Objective: find the pressure at which the volume per atom of LuYAl2O6 (R32) reaches 10.27 Å³ within 0.01 Å³. Each run is a PBE calculation in VASP 6.6.1. Runs are available only at the following settings: 0, 1.5, 3 and 6 GPa.

Starting at 6 GPa, the result is 9.98 Å³. The current result is too low. It is known that pressure lowers the volume per atom. Accordingly, 1.5 GPa is chosen next. Result: 10.20 Å³. Assuming a linear dependence between the last two runs gives 0.1 GPa. The closest setting available, 0 GPa, yields 10.28 Å³. This is within the tolerance, and the search ends.